# Finding the strain along [111] under uniaxial stress that gives NiSi2 (fluorite) a chosen volume per atom

For NiSi2 (fluorite), the question is which strain along [111] under uniaxial stress gives a volume per atom of 13.095 Å³ within 0.010 Å³. It is answered with PBEsol calculations, run in GPAW 26.7.0. Calculations can be run only at the settings -2, -1, 0, +1 and +2 %, so the answer has to be taken from among these values.

The search starts at 0 %, with a result of 13.120 Å³. It is known that stretching a crystal usually gives it more volume. As the value obtained so far is too high, the search moves to -2 %, and the result there is 13.005 Å³. The runs at -2 % and 0 % bracket the target. The next run, at -1 %, gives 13.064 Å³. Between -1 % and 0 %, two neighbouring settings, the result passes the target of 13.095 Å³, yet neither run lands within the tolerance. The best available setting is 0 %, which gives 13.120 Å³. Joining the two results with a straight line suggests about -0.4 %.